**The ionisation energy of films that contain tellurium and the selection of a candidate**

Which of 14 films that contain tellurium has an ionisation energy of 6.16 eV, within 0.06 eV, is settled here by calculating the candidates one after another with HSE06 in VASP 6.6.1. The crystal structures had been relaxed beforehand with r2SCAN. The table below lists the band gap of each candidate, taken from earlier calculations.

| candidate | crystal structure | film | band gap (eV) |
|---|---|---|---|
| Sn3TeSeS(11-20) | P3m1 | 8.5 Å | 1.260 |
| GaInTeS2(010) | Imm2 | 15.0 Å | 2.704 |
| Hg5TeSe4(100) | I-4m2 | 6.6 Å | 1.258 |
| ZnCd4Te4Se(11-20) | R3m | 6.7 Å | 2.278 |
| Zn5TeS4(100) | I-4m2 | 5.9 Å | 2.290 |
| MgHg2Te2S(11-20) | P3m1 | 6.7 Å | 1.841 |
| ZnCd2Hg3Te3S3(010) | Cm | 6.5 Å | 1.797 |
| Zn2CdHg3Te6(010) | Cm | 20.1 Å | 1.288 |
| SnTe(110) | rock salt | 9.1 Å | 0.971 |
| SnPb4Te5(11-20) | R-3m | 4.5 Å | 1.554 |
| MgZnCd3Te5(11-20) | R3m | 9.0 Å | 2.426 |
| Cs2TeCl6(111) | Fm-3m | 18.1 Å | 3.562 |
| Pb4Te2SeS(010) | C2/m | 6.6 Å | 0.396 |
| GeSnSb2Te5(010) | Cm | 6.2 Å | 1.145 |

Earlier results for films that contain tellurium show that those with a larger band gap mostly have a higher ionisation energy. This guides the choice among the candidates.

With GeSnSb2Te5(010) as the first candidate, the result is 4.80 eV. Since the value is too low, a crystal with a larger band gap is chosen next. This is GaInTeS2(010), with 2.704 eV, and it gives 5.73 eV. The last two results, joined by a straight line, point to a band gap of about 3.425 eV. With 3.562 eV, Cs2TeCl6(111) comes closest of the remaining candidates. Its result is 6.66 eV. After three runs, the search ends without a match. Going by the results so far and the rule that guided the search, the wanted crystal should have a band gap between 2.704 eV and 3.562 eV, yet none of the untried candidates falls in that range. The closest result was that of GaInTeS2(010), with 5.73 eV.